The question is at which biaxial strain in the (001) plane the density of GeSn (I2_12_12_1) comes to 5.68 g/cm³, within 0.01 g/cm³. It was answered by calculations with GFN1-xTB using tblite 0.8.0. The settings available for the runs are limited to -2.4, -1.6, -0.8 and 0 %.

The calculation at 0 %, the first of the series, gave 5.64 g/cm³. Because stretching a crystal usually lowers its density, a value that is too low indicates on which side the next setting should lie. Accordingly, −1.6 % was tried, with a result of 5.71 g/cm³.

According to a straight line through the two latest results, the target lies at about −0.91 %. At −0.8 %, the nearest possible setting, 5.68 g/cm³ was obtained. This result is within the tolerance, so the search was concluded.